The question is which pressure gives NbInS4 (Cmmm) a lattice parameter b of 8.414 Å, with a tolerance of 0.020 Å. Runs with PBEsol in CP2K 2026.2 settle it. The setting must come from the list 0, 2, 4, 6 and 8 GPa, as these are the only values at which a run is possible.

The search opens with a run at 0 GPa. It yields 8.797 Å. The value so far is too high. Since pressure usually shortens the lattice parameters, the next run moves to 2 GPa, which gives 8.671 Å. Drawing a straight line through the last two results, we expect the target at about 6.1 GPa. The nearest setting we can use is 6 GPa, which yields 8.495 Å. The last two runs, joined by a straight line, point to roughly 7.8 GPa. We choose 8 GPa, the nearest available setting, and find 8.426 Å. The result is close enough to the target of 8.414 Å, so no further run is needed.